We determine the biaxial strain in the (001) plane at which the volume per atom of ReMoSe2S2 (Pm) reaches 17.8 Å³ within 0.1 Å³, using PBE+D3(BJ) calculations in VASP 6.6.1. Calculations are available only at the following settings: -2.4, -1.2, 0, +1.2 and +2.4 %.

The first setting, 0 %, yields 18.5 Å³.

The current value is too high. Since stretching a crystal usually gives it more volume, the next run uses -2.4 % and gives 17.8 Å³. This agrees with the target within the tolerance. The search ends after two runs.